The aim of this part of the work was to locate the pressure for which the volume per atom of GaSbTeSe2 (R3m) equals 24.191 Å³ within a tolerance of 0.200 Å³. The calculations were carried out with r2SCAN+D3(BJ) in VASP 6.6.1. Since runs are possible only at 0, 2, 4 and 8 GPa, the answer is restricted to these values.

An initial calculation at 0 GPa yields 25.869 Å³. It is known that pressure lowers the volume per atom. As the current result was too high, this pointed to 2 GPa as the next setting, and the run there gave 24.661 Å³. Because the value moved towards the target but fell short, we went on to 4 GPa, where the calculation yields 23.805 Å³. The target of 24.191 Å³ falls between the results obtained at 2 GPa and 4 GPa, which are neighbours among the available settings. Neither result is within the tolerance, however, and the search therefore found no setting. The closest is 4 GPa, which gave 23.805 Å³, while linear interpolation puts the crossing at about 3.1 GPa.